This part of the work searches over biaxial strain in the (001) plane for Co2NiPtSi4 (Pm) until its density matches 8.33 g/cm³ to within 0.01 g/cm³, using PBEsol calculations in SIESTA. We can carry out the calculations at -3, -2, -1 and 0 %, and at no other settings.

At 0 %, the starting point, the result is 8.06 g/cm³.
Our current value is too low, and stretching a crystal usually lowers its density. That tells us which side to search, so the next setting was −1 %, giving 8.15 g/cm³.
The linear estimate from the two most recent runs is about −3.0 %, so we went to the nearest available setting, −3 %. That gives 8.33 g/cm³.
The target is reached at −3 %, with a result of 8.33 g/cm³. In all, the search needed three runs.